We search 14 crystals of space group C2/m for one with a band gap of 5.2 eV (to within 0.2 eV), calculating candidates one by one with HSE06 in the unnamed plane-wave code. We used structures previously relaxed at the PBE level. The table below gives the known mean atomic mass of every candidate.

| candidate | mean atomic mass (u) |
|---|---|
| NbAlO4 | 30.6 |
| Cd2P2O7 | 36.3 |
| Cr3Te4 | 95.2 |
| Si2Sn | 58.3 |
| Ba2SiN2Cl2 | 57.4 |
| Sr2SiN2Cl2 | 43.2 |
| Cd2Sb2O7 | 52.8 |
| Cr3S4 | 40.6 |
| Sr4NbAlO8 | 42.7 |
| Sr4TaAlO8 | 49.0 |
| Sc3In2N5 | 43.5 |
| ZnCd3O4 | 58.3 |
| Nb4CrN5 | 49.4 |
| Sr4VAlO8 | 39.7 |

Since earlier results for crystals of space group C2/m mostly pair a higher mean atomic mass with a smaller band gap, we choose candidates accordingly.

1. Starting with ZnCd3O4, we obtain a band gap of 1.0 eV.
2. The result is below the target. Next is NbAlO4, with a lower mean atomic mass of 30.6 u, giving 5.1 eV.

This is the crystal we were after, which completes the search.